In this part we want to find the strain along [1-100] under uniaxial stress at which the minimum direct gap of Ge3N4 (P31c) reaches 2.301 eV, within 0.010 eV. To answer this we ran calculations with PBEsol in VASP 6.6.1. The calculations could be done at -2.25, -1.5, -0.75 and 0 % only.

The run at 0 % comes out at 2.281 eV. The value from the first run, at the extreme setting, was too low. With only one direction left to go, we moved on to -1.5 %. This run gave 2.376 eV. The target lies between the results at -1.5 % and 0 %, so we tried -0.75 %, which lies between them. It gives 2.334 eV. We could not find a setting that hits 2.301 eV within the tolerance. It sits between the results of the neighbouring settings -0.75 % and 0 %. Of these, 0 % comes closest with 2.281 eV. Drawing a straight line between them suggests the target would be reached at about -0.28 %.